Which of 8 point defects in crystals that contain aluminium has a maximum gap near the Fermi level of 1.02 eV, within 0.10 eV? The candidates are calculated one by one with PBE in the unnamed code.

The table below gives, for each candidate, the distance to the site's neighbours from earlier calculations.

```
candidate   crystal structure                      defect  mean distance to neighbours (Å)
Al2GaInO6                  Cm  Cd-doped, cell of 30 atoms                             2.30
AlGa3O6                    Cm  Si-doped, cell of 30 atoms                             1.67
AlGa3P4                  Amm2  In-doped, cell of 32 atoms                             2.53
Al6Sb3AsP2                 Cm  Sn-doped, cell of 48 atoms                             2.64
MgAl2O4                  Imma  Zn-doped, cell of 28 atoms                             2.08
AlGa2In2P5              I-4m2  As-doped, cell of 50 atoms                             2.61
AlN               zinc blende  Sc-doped, cell of 54 atoms                             2.05
Al5As3P2                  R3m  Sn-doped, cell of 30 atoms                             2.62
```

In earlier results for point defects in crystals that contain aluminium, the distance to the site's neighbours and the maximum gap near the Fermi level mostly move in opposite directions: a larger distance to the site's neighbours goes with a smaller maximum gap near the Fermi level. This is used to select candidates.

Starting with Sc-doped AlN, the calculation gives a maximum gap near the Fermi level of 3.30 eV.

With the value too high, Sn-doped Al6Sb3AsP2 is chosen next for its larger distance to the site's neighbours of 2.64 Å. Its result is 0.45 eV.

A straight line through the last two results puts the target at a distance to the site's neighbours of about 2.52 Å. Of the remaining candidates, In-doped AlGa3P4 comes nearest (2.53 Å), and it gives 1.46 eV.

A straight line through the last two results puts the target at a distance to the site's neighbours of about 2.58 Å. As-doped AlGa2In2P5 comes nearest among those left, at 2.61 Å. It gives 1.00 eV.

The search is complete, since this crystal meets the target, 1.02 eV.